This page records a search among 11 crystals of space group Imma for a formation energy of -1.696 eV/atom (tolerance 0.060 eV/atom). Each candidate was calculated individually with PBE+U as implemented in VASP 6.6.1. For each candidate, the volume per atom has already been calculated. These values are collected below.

```
candidate  volume per atom (Å³)
NiAgSnO4                   12.9
ZnCrAg2F7                  14.1
KFePtF5                    16.2
MgTl2FeF7                  15.9
VGaAgO4                    12.1
CrCoNiO4                   10.2
RbVZnF6                    16.4
RbCoRhF6                   16.0
Na2NiSbF7                  14.5
K2CaFeF7                   16.8
NaNiTeO4                   13.3
```

In earlier results for crystals of space group Imma, crystals with a larger volume per atom have mostly shown a lower formation energy. This observation is used to choose among the candidates.

Starting with RbCoRhF6, the result is -2.357 eV/atom.

The next candidate is ZnCrAg2F7, selected for its smaller volume per atom of 14.1 Å³, since the previous value was too low. Its result is -2.284 eV/atom.

To raise the result, a candidate with a smaller volume per atom is needed. VGaAgO4, at 12.1 Å³, gives -1.821 eV/atom.

The value lies below the target. CrCoNiO4, whose volume per atom is smaller at 10.2 Å³, is therefore calculated next and gives -1.667 eV/atom.

Since the value is within the tolerance, this crystal is identified as the one sought, and no further candidates need to be examined.